Which biaxial strain in the (0001) plane gives C (P6_3/mmc) an in-plane stress of -13.10 GPa, within 1.00 GPa, is the question here, and calculations with r2SCAN+rVV10 in VASP settle it. Runs are available at -1, -0.5, +0.5 and +1 % and at no other settings.

The search starts at -0.5 %, where the result is -6.64 GPa. The value so far is too high. Since more stretching needs more tensile stress, the search moves to -1 %, which gives -13.61 GPa. This is within the tolerance of the target value, so the search ends. Interpolating between the runs, we expect exactly -13.10 GPa at about -0.963 %.